The question: at which biaxial strain in the (110) plane does the minimum direct gap of SiGeO4 (I-4) reach 6.41 eV, within 0.01 eV? We answer it with HSE06@PBE calculations in GPAW. The crystal structures were relaxed beforehand with PBE. The setting is limited to a fixed set. It can take -1.5, -0.75, 0, +0.75 and +1.5 %, and nothing in between.

First run: 0 %. Result: 6.43 eV. The value is too high. We do not yet know the direction, so we try -0.75 %. This gives 6.46 eV. The linear estimate from the last two runs is about +0.50 %. We take +0.75 %, the closest available setting. The result is 6.38 eV. The neighbours 0 % and +0.75 % enclose the target of 6.41 eV. Still, neither result is within the tolerance. The best available setting is 0 %, with 6.43 eV. A linear estimate places the target at roughly +0.30 %.